### Finding the biaxial strain in the (111) plane at which PbS (rock salt) reaches a target minimum direct gap

This section seeks the biaxial strain in the (111) plane that brings the minimum direct gap of PbS (rock salt) to 1.64 eV, within 0.01 eV. The calculations are done with r2SCAN0 in VASP 6.6.1. Only the settings -2, -1, 0, +1 and +2 % were available for the runs.

Starting at -1 %, the calculation gives 1.58 eV. The value is too low. Which way to move is not yet known from one run, so -2 % is tried next and gives 1.50 eV. Linear estimation from the last two runs gives about -0.3 %. Of the available settings, 0 % lies nearest, and it yields 1.64 eV. This is within the tolerance, so the search ends here.